The goal is an electron affinity of 4.768 eV, within 0.100 eV, found among 13 films with (110) faces. The electron affinity of each candidate is calculated in turn with PBEsol in VASP 6.6.1. Here is the band gap of each candidate, from earlier calculations.

| candidate | crystal structure | film | band gap (eV) |
|---|---|---|---|
| LuPO4(110) | I4_1/amd | 7.2 Å | 4.56 |
| LaTaN2O(110) | Fmmm | 11.2 Å | 1.15 |
| Mg2P2O7(110) | C2/m | 10.0 Å | 4.94 |
| ZnCdTeSe(110) | – | 9 Å, Se at the surface | 1.26 |
| SnSeS(110) | I4_1md | 5.3 Å | 0.78 |
| AlAgS2(110) | I-42d | 8.0 Å | 2.07 |
| Ga3Sb2As(110) | Cmc2_1 | 8.3 Å | 1.07 |
| Hf3Sn3Te2S10(110) | – | 8 Å, Te at the surface | 0.31 |
| ZnS(110) | zinc blende | 15.2 Å | 2.29 |
| BaLi4P2(110) | I4_1/amd | 6.6 Å | 1.07 |
| C(110) | diamond | 10.1 Å, H-capped | 2.10 |
| SiGeSn(110) | C2/m | 7.9 Å, H-capped | 1.59 |
| In5As2P3(110) | – | 10 Å, As at the surface | 0.85 |

In earlier results for films with (110) faces, the electron affinity was mostly smaller where the band gap was larger. This helps decide which candidate to try.

The search opens with BaLi4P2(110), whose electron affinity is 2.179 eV.

The last result sits below the target. Next comes SnSeS(110), with its smaller band gap of 0.78 eV, and it gives 4.715 eV.

That fits the target of 4.768 eV. The crystal is found after two runs.